Screening of crystals that contain magnesium for a target formation energy

The objective was a formation energy of −0.812 eV/atom, within 0.100 eV/atom, from one of 14 crystals that contain magnesium. Candidates were calculated one after another in SevenNet 0.13.0 with SevenNet-l3i5.

Earlier calculations had given the following values of volume per atom for the candidates.

| candidate | structure | volume per atom (Å³) |
|---|---|---|
| Mg6SiO8 | P6_3mc | 14.787 |
| LiMg2Au | Heusler | 17.872 |
| MgZnSe2 | R-3m | 20.209 |
| Mg4ZnO5 | I4/mmm | 9.762 |
| Ca2Mg2OF6 | Pmmn | 12.912 |
| MgCd3Se3S | R3m | 28.256 |
| Mg2Ga3InO8 | R-3m | 11.406 |
| MgTi2O5 | Cmc2_1 | 11.697 |
| MgNi2Sn | Heusler | 14.599 |
| LaMg7 | P4/mmm | 25.470 |
| Mg2Ge3Sn3O8 | Pm | 15.012 |
| Mg2SnO4 | Pbam | 11.532 |
| Mg2Pt | P6_222 | 19.131 |
| MgCd2TeO6 | Fm-3m | 12.305 |

For crystals that contain magnesium, earlier results indicated that the formation energy was mostly higher where the volume per atom was larger. The search made use of this. The search started with Mg6SiO8, which gave −2.133 eV/atom. Since the value fell short of the target, MgZnSe2 was chosen for its larger volume per atom of 20.209 Å³. The result was −0.795 eV/atom. This crystal satisfied the criterion, and the search was closed.